Controlling the effective electron mass of K2PO3F (Pnma) with the share of K replaced by Cs

For K2PO3F (Pnma), we look for the share of K replaced by Cs that brings the effective electron mass to 0.456 mₑ, allowing a tolerance of 0.009 mₑ. Each run is a PBEsol calculation in CP2K 2026.2. All structures had first been relaxed with r2SCAN, and the calculations were then done on those structures. We are restricted here to a fixed set of settings, namely 0, 25, 50, 75 and 100 %.

The first run, at 100 %, gives 0.432 mₑ.

Since the first run sat at an extreme setting and gave too low a value, only one direction is left to search. The next run used 75 %. It gave 0.475 mₑ.

The search ends without a matching setting. The settings 75 % and 100 % are neighbours, and the target of 0.456 mₑ lies between their results, but neither result falls within the tolerance. The closer of the two is 75 %, with 0.475 mₑ. A straight line between the two results would reach the target at about 86 %.